The aim is to identify, among 15 crystals of space group Cm, one with a band gap of 0.6 eV (within 0.1 eV), calculating candidates one after another with SCAN in GPAW. The geometries used here come from an earlier relaxation with r2SCAN. Below, the candidates are listed together with their mean atomic mass, which is known beforehand.

```
candidate    mean atomic mass (u)
Ge2TeSe                     87.96
GaInSbAs                    95.31
ZnCd3S4                     66.36
TaNbW2Si5                   86.88
CrW2MoC4                    70.46
In5AsP4                     77.29
Zn2Al3GaO8                  29.24
Al3SbAsP                    51.43
Al5AsP4                     33.37
CoNi2PdSi8                  42.28
Y3Sc2InN6                   46.29
CaMg2CdO4                   33.14
Na2LiTaSe3S                 62.86
Ga5AsP4                     54.74
ZrW3Si4Ge                   91.97
```

In earlier results for crystals of space group Cm, a higher mean atomic mass usually came with a smaller band gap. Candidates were selected with this in mind.

Calculation starts with Na2LiTaSe3S, which gives 3.0 eV.

Too high. A crystal with a higher mean atomic mass is chosen, GaInSbAs (95.31 u), and gives 0.0 eV.

From a straight line through the two most recent results, the target corresponds to a mean atomic mass of roughly 88.82 u. The nearest remaining candidate, Ge2TeSe (87.96 u), gives 0.6 eV.

Hence this crystal is the one being looked for, and no further candidates need to be examined.